# Which of the crystals of four elements has the wanted density

Which of 12 crystals of four elements has a density of 5.286 g/cm³, within 0.100 g/cm³? We calculate the density with PBE in VASP, one candidate at a time. The following table shows the mean atomic mass, known in advance for every candidate.

```
candidate   structure  mean atomic mass (u)
ScBSbP3          P3m1                  45.1
Sc2GaSbAs2       P4mm                  71.9
ZnCd3Se3S        Pmm2                  83.9
MgCd2SO2       P4/mmm                  52.2
Na3ScTlP3        P4mm                  51.4
YGaC2N2           P-1                  35.1
BeCu2SiS4       I-42m                  36.6
MgCd2SO2         P4mm                  52.2
GdRuAsO        P4/nmm                  87.3
ZrAl3B3N           P1                  27.3
CaZnAl5Si9         P1                  30.8
SrCaLi2P2      P4/mmm                  33.9
```

The choice follows a trend from earlier results for crystals of four elements: those with a higher mean atomic mass mostly have a higher density. Starting with CaZnAl5Si9, we find a density of 3.138 g/cm³. The result lies below the target. We therefore turn to MgCd2SO2 (P4/mmm), whose mean atomic mass of 52.2 u is higher, and obtain 5.206 g/cm³. This crystal is therefore the one the search looks for.